A density of states near the Fermi level of 1.10 states/eV per atom, within 0.03 states/eV per atom, is sought among 13 films with (11-20) faces. Candidates are calculated one after another with PBEsol in Quantum ESPRESSO.

The table lists the candidates with their mean nearest-neighbour distance. The values come from earlier calculations.

```
candidate          crystal structure                    film  mean nearest-neighbour distance (Å)
Hf4C3N(11-20)                   R-3m                   6.5 Å                                2.130
NiMoP2(11-20)               P6_3/mmc                   6.6 Å                                2.243
Hf5Te2Se3(11-20)                   –  9 Å, Te at the surface                                2.698
LaRu3SiSb(11-20)               P-6m2                   8.6 Å                                2.574
PdS(11-20)                 NiAs type                   7.2 Å                                2.406
CoAg(11-20)                  WC type                   8.0 Å                                2.437
ZrMoN2(11-20)                  P-6m2                   8.9 Å                                2.100
TiCrSb2(11-20)                 P-3m1                   8.1 Å                                2.680
TaNb2N3(11-20)                     –  9 Å, Ta at the surface                                2.136
IrRu(11-20)                     R-3m                   4.0 Å                                2.510
Nb2CoCuSn2(11-20)               P3m1                   4.3 Å                                2.582
ZrB2(11-20)                   P6/mmm                   4.7 Å                                1.999
Sc4CdPb(11-20)                 P-6m2                   5.0 Å                                3.000
```

Earlier results for films with (11-20) faces show that those with a larger mean nearest-neighbour distance mostly have a higher density of states near the Fermi level. This trend guided the choice of candidates.

The search begins with ZrB2(11-20), which gives 0.37 states/eV per atom.

This is too low. A crystal with a larger mean nearest-neighbour distance is next. This is CoAg(11-20), with a mean nearest-neighbour distance of 2.437 Å. It gives 1.08 states/eV per atom.

This crystal is the one sought. The search needed two runs in total.